Which of 8 crystals that contain indium has a band gap of 0.166 eV, within 0.020 eV? The band gap is calculated with HSE06+D4 in the unnamed plane-wave code, one candidate at a time. The structures used here had earlier been relaxed with r2SCAN.

The known mean atomic masses of the candidates are listed below.

```
candidate   structure  mean atomic mass (u)
In2Se3           Pnma                    93
In6Sb3AsP2       Pmm2                    99
K3In3Bi2        P-6m2                   110
In6SbAs3P2         Pm                    91
Ga2In3As5         R3m                    86
In3As2P          Pmm2                    88
In3Sb2P          Pmm2                   103
In3SbAsP         Pmm2                    95
```

For crystals that contain indium, earlier results show that the band gap is mostly smaller when the mean atomic mass is higher, so the next candidate is chosen with that in mind. The first candidate is In6Sb3AsP2, and its band gap comes out as 0.252 eV. That is too high, so a crystal with a higher mean atomic mass comes next: In3Sb2P, with 103 u. It gives 0.153 eV. It is therefore the crystal that was sought, and no further candidates need checking.